## Searching crystals that contain magnesium for a given elastic constant C44

In this exercise we search among 11 crystals that contain magnesium for one whose elastic constant C44 is 16.2 GPa within 1.0 GPa. Each candidate is calculated in turn with AM05 in VASP.

The volume per atom of every candidate is already known from earlier calculations, and the values are collected in the following table.

| candidate | structure | volume per atom (Å³) |
|---|---|---|
| SrMgTe2 | P4/mmm | 32.0 |
| MgS | rock salt | 17.4 |
| Mg2SeS | P-4m2 | 24.5 |
| Mg2ZrTiO6 | P4/mmm | 12.3 |
| Mg3Sc | Cu3Au type | 22.6 |
| MgS | wurtzite | 22.7 |
| Mg2Ge | antifluorite | 21.6 |
| Mg2Si | antifluorite | 21.1 |
| SrMgS2 | P4/mmm | 22.9 |
| SrMgO2 | P4/mmm | 14.0 |
| Mg2AlCuSe4 | I-42m | 23.8 |

Earlier results for crystals that contain magnesium show that volume per atom and elastic constant C44 mostly move in opposite directions, so that a larger volume per atom tends to go with a smaller value of elastic constant C44. We use this to guide the choice among the candidates.

1. We start with Mg2ZrTiO6, for which the calculation gives 54.8 GPa.
2. This is too high, so we turn to a crystal with a larger volume per atom: Mg2SeS, whose volume per atom is 24.5 Å³. It gives 25.4 GPa.
3. The value lies above the target, so the next candidate should have a larger volume per atom. We take SrMgTe2, with 32.0 Å³, and obtain 16.3 GPa.

We have therefore found the crystal we were looking for, after three runs in total.